Which pressure gives ReW2MoTe8 (Pm) a lattice parameter a of 6.214 Å, within 0.003 Å? Runs with PBE+D3(BJ) in VASP settle this. Only 0, 2, 4 and 6 GPa may be used as settings for the runs.

We start at 0 GPa and obtain 6.281 Å. At present the value is too high. It is known that pressure usually shortens the lattice parameters, so the search moves to 2 GPa. This gives 6.264 Å. The step was in the correct direction yet fell short, so we move further, to 6 GPa, and obtain 6.214 Å. That is close enough to the target, so we stop here.